We want the biaxial strain in the (001) plane that brings the volume per atom of YPt3 (Cu3Au type) to 17.035 Å³, give or take 0.020 Å³. Calculations with PET-OMAD-S, run in UPET, are used to find it. Worth bearing in mind that runs are limited to -1, 0, +1 and +2 %.

Starting at −1 %, the result is 16.577 Å³. Current result too low. Physically, stretching a crystal usually gives it more volume. That points towards +1 %, which returns 16.888 Å³.

On a straight line through the last two results, the target would lie at about +1.9 %. The nearest setting to hand is +2 %. It gives 17.037 Å³. Inside the tolerance, so no further runs are needed. Three runs in all.